The aim is to find which of 14 crystals that contain cobalt has a Debye temperature of 435.78 K, to within 6.00 K. The Debye temperature is calculated for one candidate at a time with SevenNet-l3i5 in SevenNet. The table below lists the known mean atomic mass of each candidate.

```
candidate,structure,mean atomic mass (u)
AlCo2,P-3m1,48
Cr4FeCoB4,P4/m,37
Al4CoNiPt2,Pm,77
Co5Cu,C2/m,60
Co2NiSn,P4/mmm,74
CoAs,NiAs type,67
CoNi2Ru,Cc,69
Fe2CoNi,I4/mmm,57
Hf2MnCo,I4mm,118
MnCoNi3Pd3,Pmm2,76
Co2RhIr,P3m1,103
HfNbCo4Mo2Si4,Pm,68
FeCoPd2,Pmmm,82
Fe3Co2Pd5,C2/m,82
```

Among crystals that contain cobalt, a higher mean atomic mass has mostly gone with a lower Debye temperature in earlier results. This trend is used to choose which candidate to try.

The search starts with Co2RhIr, which gives 392.13 K. The value falls short of the target, so the next candidate should have a lower mean atomic mass. FeCoPd2, at 82 u, gives 412.43 K. A straight line through the two most recent results gives an estimated mean atomic mass of 58 u for the target. Fe2CoNi, whose mean atomic mass of 57 u is the nearest available, gives 435.60 K. This is the crystal that was sought, and the search ends here.